Finding a target band gap among crystals with the wurtzite structure

The aim was to find which of 10 crystals with the wurtzite structure had a band gap of 0.89 eV, within 0.20 eV. The band gap was calculated for one candidate at a time with PBEsol in FLEUR. Relaxed structures were taken from prior LDA calculations.

The mean atomic mass of every candidate was already known and is listed below.

| candidate | mean atomic mass (u) |
|---|---|
| ZnO | 40.7 |
| SiGe | 50.4 |
| AlN | 20.5 |
| CdSe | 95.7 |
| InN | 64.4 |
| BN | 12.4 |
| MgS | 28.2 |
| GaN | 41.9 |
| CdS | 72.2 |
| AlSb | 74.4 |

In earlier results for crystals with the wurtzite structure, those with a higher mean atomic mass mostly had a smaller band gap, and this trend guided the search.

1. The search started from AlN, which gave 4.28 eV.
2. Being too high, this pointed to a crystal with a higher mean atomic mass. The choice was AlSb, with 74.4 u, and it gave 1.03 eV.

This crystal met the target of 0.89 eV and was therefore the one sought.